## Finding the biaxial strain in the (001) plane that sets the volume per atom of ReMo2 (Fmmm)

For ReMo2 (Fmmm), we search for the biaxial strain in the (001) plane that gives a volume per atom of 15.4 Å³ within 0.1 Å³. The runs use PBEsol in Quantum ESPRESSO 7.5. Calculations are available only at -2, -1, 0, +1 and +2 %.

A first run at 0 % yields 15.1 Å³.

Because stretching a crystal usually gives it more volume, a result that is too low points to +1 %. That setting gives 15.2 Å³.

A straight line through the last two runs reaches the target at about +3.0 %. The nearest available setting is +2 %. It gives 15.4 Å³.

This meets the target of 15.4 Å³: at +2 %, the value is 15.4 Å³. The search took three runs.